**The strain along [001] under uniaxial stress required for a target minimum direct gap of Ga2B3P5 (Imm2)**

The minimum direct gap of Ga2B3P5 (Imm2) should reach 0.50 eV, within 0.01 eV. The strain along [001] under uniaxial stress needed for this is found from PBEsol calculations in ABINIT. Calculations are available only at the following settings: -2.4, -1.2, 0 and +1.2 %.

At 0 %, the first run yields 0.60 eV. Since the value is too high and its trend unknown, a second run is made at +1.2 %. It yields 0.65 eV.

A straight line through the last two runs reaches the target at about -2.4 %. The nearest available setting, -2.4 %, gives 0.50 eV. With this value inside the tolerance, the search is complete after three runs.